Search over thickness of a film with (010) faces for a target work function in GaIn2 (Fmmm)

For GaIn2 (Fmmm), the goal is a work function of 4.11 eV within 0.01 eV, and the thickness of a film with (010) faces that gives it is sought through PBEsol calculations in GPAW. Only the settings 4.8, 7.2, 9.5 and 11.9 Å were available for the runs.

At 4.8 Å, the first run yields 4.25 eV.
With the first setting already at the limit of the range and its result too high, every remaining candidate lies on one side. Next in line is 9.5 Å, with a result of 4.00 eV.
Between 4.8 Å and 9.5 Å the value crosses the target. The next run, at 7.2 Å, gives 4.11 eV.
Here the target of 4.11 eV is met within the tolerance, after three runs in total.